Crystals of space group Pm: matching a target mean nearest-neighbour distance

Among 11 crystals of space group Pm, one with a mean nearest-neighbour distance of 2.547 Å is sought. The tolerance is 0.030 Å. Candidates are calculated one after the other with PBEsol in GPAW 26.7.0. The table below gives the known mean atomic mass of each candidate.

| candidate | mean atomic mass (u) |
|---|---|
| Al2GaInSeS5 | 48 |
| Pd2PtRuGe4 | 100 |
| Cu4AgPt | 93 |
| Ge2TeS | 76 |
| Si5Ge8Sn6C | 72 |
| AuPt | 196 |
| HfTi2Pb3O9 | 69 |
| Ni3Ag3Sn2 | 92 |
| Hf2VNiSi4 | 72 |
| ZnHgSi2B4C2 | 39 |
| HfSiGeSnO8 | 44 |

Among crystals of space group Pm, a higher mean atomic mass mostly goes with a larger mean nearest-neighbour distance. Earlier results show this. The choice of candidate follows from it.

First candidate: Hf2VNiSi4. The calculation gives 2.440 Å.

The result is below the target. So a crystal with a higher mean atomic mass comes next: Ni3Ag3Sn2, at 92 u. It yields 2.595 Å.

This lies above the target. The search moves to a lower mean atomic mass. The candidate is Ge2TeS (76 u), and it gives 2.564 Å.

That is the crystal looked for. No further candidates are needed.